## Searching films with (11-20) faces for a target ionisation energy

The target is an ionisation energy of 4.904 eV, with a tolerance of 0.080 eV, among 11 films with (11-20) faces. Each candidate is calculated in turn with HSE06@PBE in GPAW 26.7.0. The geometries come from an earlier relaxation with PBEsol.

The table below lists the band gap of each candidate, taken from earlier calculations.

| candidate | crystal structure | film | band gap (eV) |
|---|---|---|---|
| KBrF6(11-20) | R-3 | 3.8 Å | 5.14 |
| SnC(11-20) | wurtzite | 8.9 Å, H-capped | 3.04 |
| LiInAsCl(11-20) | R3m | 8.4 Å | 2.33 |
| AlGaSbP(11-20) | – | 8 Å, Sb at the surface | 0.66 |
| Al2GaP3(11-20) | P3m1 | 5.8 Å | 1.16 |
| CdS(11-20) | wurtzite | 4.1 Å | 3.29 |
| Si3Sn(11-20) | R3m | 4.0 Å, H-capped | 2.72 |
| Pb2TeS(11-20) | P3m1 | 6.5 Å | 0.93 |
| NaBiSe2(11-20) | R3m | 7.4 Å | 2.16 |
| MgO2(11-20) | R-3m | 7.9 Å | 4.24 |
| GeS(11-20) | R3m | 7.5 Å | 1.40 |

For films with (11-20) faces, earlier results suggest that the ionisation energy is mostly higher where the band gap is larger. Candidates are chosen with this in mind. Starting with CdS(11-20), the calculation gives 6.812 eV. With the result too high, Al2GaP3(11-20) follows, having a smaller band gap of 1.16 eV. It gives 6.075 eV. Since the value is above the target, a candidate with a smaller band gap is chosen: AlGaSbP(11-20), at 0.66 eV. Its result is 4.503 eV. Following a straight line through the previous two results, a band gap of about 0.79 eV should hit the target. The candidate nearest to that is Pb2TeS(11-20) (0.93 eV), giving 4.896 eV. That makes it the crystal sought, and the search stops after four runs.